Screening crystals of 5 elements for a target Young's modulus

The question is which of 16 crystals of 5 elements has a Young's modulus of 173.07 GPa, within 8.00 GPa. The Young's modulus is calculated for one candidate at a time with PET-OMat-S in UPET. Earlier calculations provide volume per atom for all candidates, as summarised below.

\begin{tabular}{lr}
\hline
candidate & volume per atom (Å³) \\
\hline
Mn4Fe3Co4Ni4Cu (I4mm) & 11.79 \\
Ca2LiMg2B3N6 (Fmmm) & 11.52 \\
Zn4CdTe2Se2S (Cm) & 26.37 \\
Al2Ga3InAs5P (Cm) & 24.12 \\
Zr2HfTi4TaSi8 (Cm) & 15.94 \\
TaNb3Ge4Bi2Sb2 (I4mm) & 20.13 \\
Mg3ZnGe2Sn2N8 (P1) & 13.10 \\
Zr2CoNi2RuSi4 (C222) & 14.19 \\
GaInCdSiAs4 (I-4) & 25.70 \\
Y2ScAl2InN6 (C2/m) & 12.03 \\
CsRbSn4Br5Cl5 (P1) & 35.23 \\
HfMn3Fe3Si4Ge2 (P1) & 12.95 \\
MgZn3Ge2Sn2N8 (P1) & 12.93 \\
Ta2WMo3C3N3 (P31m) & 10.42 \\
CuAgHgSiTe4 (I-4) & 30.54 \\
Ag2HgSnSe2S2 (Amm2) & 27.15 \\
\hline
\end{tabular}

Since earlier results for crystals of 5 elements show that a lower Young's modulus is mostly found together with a larger volume per atom, the candidates were chosen accordingly.

Y2ScAl2InN6 was calculated first and gives 243.64 GPa.

Too high a value is obtained, so the search moves to a larger volume per atom. TaNb3Ge4Bi2Sb2, at 20.13 Å³, gives 170.92 GPa.

The result lies within tolerance, so this is the crystal being searched for.